**Search over strain along [001] under uniaxial stress for a given volume per atom of Cs2HgGeCl6 (Amm2)**

The runs below seek the strain along [001] under uniaxial stress at which Cs2HgGeCl6 (Amm2) has a volume per atom of 29.49 Å³, within 0.02 Å³. All of them were carried out with PBEsol in the unnamed code. The settings available for runs are -0.75, 0, +0.75 and +1.5 %, and each run uses exactly one of them.

The initial run is made at 0 % and gives 29.34 Å³. The value so far was too low, and since stretching a crystal usually gives it more volume, the search moved to +0.75 %, which gave 29.44 Å³. Moving in the same direction as before, since the previous step fell short, the next run at +1.5 % yields 29.55 Å³. Between the neighbouring settings +0.75 % and +1.5 % the result passes the target of 29.49 Å³, but neither of them lands within the tolerance, and no setting satisfies the search. The nearest result belongs to +0.75 %, with 29.44 Å³. Interpolating linearly between the two gives an estimate of about +1.09 %.